I search 13 crystals of the NiAs type for a volume per atom of 11.6 Å³ ± 0.7 Å³, calculating one candidate after another with LDA in VASP.

Below, I list the known mean atomic mass of every candidate.

| candidate | mean atomic mass (u) |
|---|---|
| SrO | 52 |
| PbTe | 167 |
| NaCl | 29 |
| CuI | 95 |
| CuAs | 69 |
| NiS | 45 |
| PtSb | 158 |
| PtBi | 202 |
| HfN | 96 |
| LaSc | 92 |
| BeS | 21 |
| PbSe | 143 |
| GaN | 42 |

Guide for the choice: in earlier results for crystals of the NiAs type, crystals with a higher mean atomic mass have mostly had a larger volume per atom.

The search begins with LaSc, with a volume per atom of 26.7 Å³.

That is too high, so I turn to a crystal with a lower mean atomic mass: BeS, at 21 u. It gives 11.8 Å³.

This crystal fits the requirement. Search complete.